# Screening crystals that contain cadmium for a wanted minimum direct gap

Here there are 9 crystals that contain cadmium, and the goal is the one whose minimum direct gap comes to 0.37 eV, within 0.05 eV. Each candidate is calculated separately with optB88-vdW, using Quantum ESPRESSO. The starting point is a set of structures relaxed with PBE, a different method from the one behind these results.

Here is the mean atomic mass for each candidate, known before we start:

<table>
<tr><th>candidate</th><th>structure</th><th>mean atomic mass (u)</th></tr>
<tr><td>Mg4CdTe5</td><td>R3m</td><td>84.8</td></tr>
<tr><td>CdZnS2</td><td>P-4m2</td><td>60.5</td></tr>
<tr><td>Cd2SeS</td><td>R3m</td><td>84.0</td></tr>
<tr><td>Cd3Se2S</td><td>P3m1</td><td>87.9</td></tr>
<tr><td>ZnCdSe2</td><td>P-4m2</td><td>83.9</td></tr>
<tr><td>ZnCdTe2</td><td>P-4m2</td><td>108.2</td></tr>
<tr><td>Mg4CdSe5</td><td>R3m</td><td>60.4</td></tr>
<tr><td>ZnCdSeS</td><td>P3m1</td><td>72.2</td></tr>
<tr><td>Mg4CdS5</td><td>R3m</td><td>37.0</td></tr>
</table>

Earlier results for crystals that contain cadmium show that a higher mean atomic mass mostly goes with a smaller minimum direct gap, and we use that to pick the next candidate.

We start with ZnCdSeS, and its minimum direct gap comes out as 0.51 eV. We're above the target, so we pick ZnCdSe2, whose mean atomic mass of 83.9 u is higher. That gives 0.61 eV. For ZnCdSe2 the rule of thumb fails, and the result drifts away from the target. So the mean atomic mass isn't everything, and we carry on. We're above the target, so we pick Cd3Se2S, whose mean atomic mass of 87.9 u is higher. That gives 0.40 eV. That settles it: this crystal is the one we were looking for.